In this example we wanted to know at which biaxial strain in the (0001) plane the minimum direct gap of MgCd2Te3 (P3m1) reached 1.093 eV, within 0.009 eV. We answered this with PBE calculations in FLEUR MaX-R8.1. The structures used here came from an earlier relaxation with PBEsol. We restricted ourselves to -1, 0, +1 and +2 %, because no calculations could be carried out at any other setting.

Our first run was at −1 %. It gave 1.157 eV.

We had started at one end of the range, and the result there was already too high. Because no setting lay further out on that side, the search could only continue in the other direction. The next run used 0 % and returned 1.148 eV.

Still short of the target, we kept going in the same direction to +1 %. The result was 1.094 eV.

The value lay within the tolerance, and the search was complete after three runs.